We determine the biaxial strain in the (001) plane for which the density of BN (zinc blende) equals 3.36 g/cm³ within 0.01 g/cm³, and we do so by running PBEsol calculations in ABINIT. We can only run the calculations at -1.5, 0, +1.5 and +3 %.

At 0 %, our first run yields 3.51 g/cm³. The current value is too high, and stretching a crystal usually lowers its density. The next setting is therefore +3 %. It returns 3.36 g/cm³. The search stops here, with two runs in total, because this value matches 3.36 g/cm³ closely enough.